We seek the share of S replaced by Se that brings the lattice parameter a of SnS2 (CdI2 type) to 3.93 Å, within 0.01 Å, using rVV10 calculations in the unnamed code. Only the settings 0, 12.5, 50, 87.5 and 100 % are available for calculation.

First result, at 50 %, is 3.84 Å.

Below the target, with no direction known from a single run. Run 2, at 87.5 %: 3.91 Å.

Estimate (straight line, last two runs): 98 %. Available setting closest to it: 100 %, with 3.93 Å.

The result lies within the tolerance around the target 3.93 Å. The search stops after three runs.